### Finding a crystal with a target defect formation energy among point defects in crystals that contain oxygen

Among 11 point defects in crystals that contain oxygen, we search for one with a defect formation energy of 3.2 eV, within 0.3 eV, calculating each candidate in turn with PET-OMat-S in UPET. The table below shows the outward shift of the neighbours of every candidate, taken from earlier calculations.

| candidate | crystal structure | defect | mean outward shift of neighbours (Å) |
|---|---|---|---|
| CaZnO2 | P3m1 | Zn-on-Ca antisite (site 1 of 3), cell of 36 atoms | -0.18 |
| Al3GaO6 | R3 | Ga-on-Al antisite (site 2 of 3), cell of 40 atoms | 0.06 |
| HfTi3O8 | P2 | Ti vacancy (site 2 of 3), cell of 23 atoms | 0.17 |
| Mg3B2O6 | Pnnm | Mg vacancy (site 1 of 2), cell of 43 atoms | 0.15 |
| ScAlCu2O4 | P2/m | Al vacancy, cell of 31 atoms | 0.34 |
| AlAgO2 | P6_3/mmc | Ag vacancy, cell of 31 atoms | 0.04 |
| Mg2PbS3O12 | P6_3/m | Mg vacancy, cell of 35 atoms | 0.47 |
| Li3Zn2SbO6 | C2/m | Li vacancy (site 1 of 2), cell of 35 atoms | 0.07 |
| Mg4ZnO5 | R-3m | Zn vacancy, cell of 39 atoms | 0.08 |
| YAlO3 | R32 | Al vacancy, cell of 39 atoms | 0.28 |
| NaO | P-62m | O vacancy (site 1 of 2), cell of 35 atoms | -0.10 |

For point defects in crystals that contain oxygen, earlier results link the two properties: where the outward shift of the neighbours is larger, the defect formation energy is mostly higher too. That pattern steers the search.

1. First up is the Li vacancy in Li3Zn2SbO6, yielding 3.7 eV.
2. Since the value lies above the target, we choose the Ag vacancy in AlAgO2 for its smaller outward shift of the neighbours, 0.04 Å. Its result is 0.8 eV.
3. Since the value lies below the target, we choose the Ga-on-Al antisite in Al3GaO6 for its larger outward shift of the neighbours, 0.06 Å. Its result is 3.1 eV.

The result meets the target of 3.2 eV, so this crystal is the answer.